Using CP2K and LDA, we search for the biaxial strain in the (0001) plane at which Ge2BiSbTe5 (R3m) reaches a mean nearest-neighbour distance of 2.9525 Å within 0.0020 Å. Calculations are available only at the following settings: -1.6, -0.8, 0, +0.8 and +1.6 %.

Starting at 0 %, the calculation yields 2.9361 Å. Recall that stretching a crystal usually moves its atoms apart. The value so far being too low, the next run takes +1.6 %, and the result is 2.9533 Å. With this result inside the tolerance, the search ends after two runs.